# Search over pressure for a target minimum direct gap of PbS (rock salt)

We look for the pressure that brings the minimum direct gap of PbS (rock salt) to 1.147 eV, to within 0.010 eV, with GLLB-SC calculations run in GPAW. Relaxation of the structures had been done earlier, with r2SCAN. The available settings are 0, 1, 2 and 3 GPa, and no others.

The run at 3 GPa comes first and returns 0.868 eV. The first run used an end setting of the range and its result was too low, so only settings on one side remain. The next is 1 GPa, which gives 1.055 eV. From a straight line through the last two points, the target lies at about 0.0 GPa. At 0 GPa, the nearest available setting, the run gives 1.153 eV. That meets the target 1.147 eV within the tolerance. Search complete after three runs.